Picking a crystal from crystals of space group P2_1/c by its minimum direct gap

Which of these 11 crystals of space group P2_1/c has a minimum direct gap of 1.050 eV, within 0.100 eV? I calculated the minimum direct gap with PBEsol in GPAW, one candidate at a time.

The table below gives the mean nearest-neighbour distance of each candidate, taken from earlier calculations.

```
candidate  mean nearest-neighbour distance (Å)
NaBS2                                     2.04
BiSbO4                                    1.99
Sn2Sb2O7                                  1.94
HfSnO4                                    2.06
YCuSe2                                    2.52
RuAsS                                     2.33
Zn3P2O8                                   1.65
BiAsO4                                    1.82
AgP2                                      2.29
TiSe2O6                                   1.74
BiPO4                                     1.69
```

Among crystals of space group P2_1/c, a larger mean nearest-neighbour distance has mostly gone with a smaller minimum direct gap in earlier results, so I let that guide which candidate to try.

1. The first candidate is NaBS2, and its minimum direct gap comes out as 2.007 eV.
2. Since the result is above the target, I picked RuAsS, with a larger mean nearest-neighbour distance of 2.33 Å. Its result is 1.302 eV.
3. Drawing a straight line through the last two results points to a mean nearest-neighbour distance near 2.43 Å. I ran YCuSe2, with 2.52 Å, and got 0.835 eV.

After three runs, the search ends without a match. Going by the results so far and the rule I used to pick candidates, the crystal I am after should have a mean nearest-neighbour distance between 2.33 Å and 2.52 Å, but none of the untried candidates falls in that range. The closest I got was YCuSe2, at 0.835 eV.